# Finding the biaxial strain in the (11-20) plane at which Ga6SbAs5 (P3m1) has a given density

Exercise: at which biaxial strain in the (11-20) plane does the density of Ga6SbAs5 (P3m1) reach 4.982 g/cm³, within 0.020 g/cm³? We answer this with calculations using GFN1-xTB in tblite. Calculations are available only at 0, +1.5, +3 and +4.5 %.

Start with 0 %. The calculation returns 5.081 g/cm³. We have a value that is too high. It is known that stretching a crystal usually lowers its density. This points to +3 % as the next setting. That run gives 4.879 g/cm³. Draw a straight line through the last two results. It meets the target near +1.5 %. We run at +1.5 %, the closest setting. The result is 4.985 g/cm³. This is within the tolerance, so the search ends.